Which of 9 crystals of two elements has a volume per atom of 23.4 Å³, within 0.6 Å³? To answer this, the volume per atom is calculated for one candidate at a time with revPBE in VASP.

The table below gives the known mean atomic mass of each candidate.

| candidate | structure | mean atomic mass (u) |
|---|---|---|
| PbO2 | fluorite | 79.7 |
| BiS | CsCl type | 120.5 |
| RhO2 | fluorite | 45.0 |
| BiTe | rock salt | 168.3 |
| InPd | rock salt | 110.6 |
| CuO | C2/c | 39.8 |
| MgO | rock salt | 20.2 |
| PbS | CsCl type | 119.6 |
| FePt | P4/mmm | 125.5 |

In earlier results for crystals of two elements, a larger volume per atom was mostly found where the mean atomic mass was higher. This relation, limited to crystals of two elements, is used to select candidates.

Beginning with InPd, the result is 21.3 Å³.

That falls short, so the next candidate is BiS, with a higher mean atomic mass of 120.5 u. The calculation gives 23.7 Å³.

This is the crystal sought, as its value is close enough to 23.4 Å³.